# Search over biaxial strain in its plane for a target band gap of Bi2Te3 (single layer)

Calculations with PBEsol in VASP are used to find the biaxial strain in its plane at which the band gap of Bi2Te3 (single layer) comes to 0.82 eV, within 0.02 eV. Calculations can be carried out only at the following settings: -1, 0, +1 and +2 %.

A first run was made at −1 %, giving 1.04 eV.
As the value from the first run, made at the edge of the available settings, was too high, only settings on one side are left to be considered. The run with +1 % gives 0.86 eV.
The direction of the last step was correct, but it did not go far enough. At +2 %, further on, 0.76 eV was obtained.
No available setting meets the tolerance. The results for the neighbouring settings +1 % and +2 % enclose the target of 0.82 eV, and the closer of the two is obtained with +1 %, at 0.86 eV. Linear interpolation between them places the target at about +1.4 %.